We are looking for a crystal among 11 crystals of space group P3m1 whose maximum zone-centre phonon frequency without LO shift is 311.24 cm⁻¹, give or take 9.00 cm⁻¹. Each candidate is calculated separately with LDA in SIESTA 5.4.2.

Each candidate comes with a known mean atomic mass, listed below.

| candidate | mean atomic mass (u) |
|---|---|
| MgCdS2 | 50.21 |
| ScGaSb2 | 89.55 |
| MgCdTe2 | 97.98 |
| ZnCdTe2 | 108.25 |
| Zn2SeS | 60.45 |
| HfSeS | 96.51 |
| ZnCd2SeS2 | 72.22 |
| HgCdTe2 | 142.05 |
| AlBSb2 | 70.33 |
| MgCdSe2 | 73.66 |
| MgZnPI | 61.89 |

Among crystals of space group P3m1, a higher mean atomic mass mostly goes with a lower maximum zone-centre phonon frequency without LO shift, according to earlier results. That helps us decide which candidate to try. Our first candidate, HgCdTe2, gives a maximum zone-centre phonon frequency without LO shift of 157.77 cm⁻¹. The value is below the target, so we go to a lower mean atomic mass. ZnCdTe2, with 108.25 u, gives 186.57 cm⁻¹. Since the result is too low, the next candidate should have a lower mean atomic mass. We take MgCdSe2 (73.66 u) and get 288.70 cm⁻¹. Drawing a straight line through the last two points, we expect the target near a mean atomic mass of 66.03 u. We pick MgZnPI (61.89 u), the nearest remaining, and get 421.39 cm⁻¹. From a straight line through the last two results, the target should sit at a mean atomic mass of about 71.66 u. ZnCd2SeS2, with 72.22 u, is the nearest remaining candidate and gives 317.87 cm⁻¹. This crystal meets the target of 311.24 cm⁻¹ within the tolerance, so we stop after five runs.